# Tuning of the film height of InSbTe3 (single layer) by biaxial strain in its plane

Sought is the biaxial strain in its plane at which InSbTe3 (single layer) has a film height of 7.110 Å, within 0.010 Å. Calculations with MACE-MPA-0 in MACE are used. Only 0, +0.8, +1.6 and +3.2 % are supported as settings for new runs.

Starting at 0 %, the result is 7.171 Å. The opening run at the outermost setting gave too high a value. The search was accordingly continued on the only side left, with +0.8 %, for which 7.110 Å was obtained. Since the target is reached within the tolerance, the search is complete.